The question is at which strain along [100] under uniaxial stress the volume per atom of MnFeNi (Fmm2) reaches 11.127 Å³, within 0.005 Å³. We answer it with PBE calculations in the unnamed plane-wave code. Only -1, 0, +1 and +2 % are possible settings for a run here.

Run one, at 0 %: 11.050 Å³.

The value so far is too low. Since stretching a crystal usually gives it more volume, the next setting to try is +1 %, and it gives 11.085 Å³.

From the last two runs, a straight line gives about +2.2 %. Closest available is +2 %, which gives 11.126 Å³.

This is close enough to 11.127 Å³, within the tolerance. The search ends after three runs.